At which biaxial strain in the (11-20) plane does Al2AsP (R3m) have a mean nearest-neighbour distance of 2.398 Å, within 0.001 Å? Calculations with GFN1-xTB in tblite 0.8.0 provide the answer. The calculations can only be run at the following settings: 0, +0.5, +1 and +1.5 %.

We start at 0 % and obtain 2.394 Å. As stretching a crystal usually moves its atoms apart, and the present value is too low, the search moves towards +1 %. With this setting we obtain 2.402 Å. A linear estimate based on the last two runs places the target at roughly +0.50 %. At +0.5 %, the closest setting we can use, the result is 2.398 Å. The result therefore meets the target of 2.398 Å within the tolerance, and we end the search.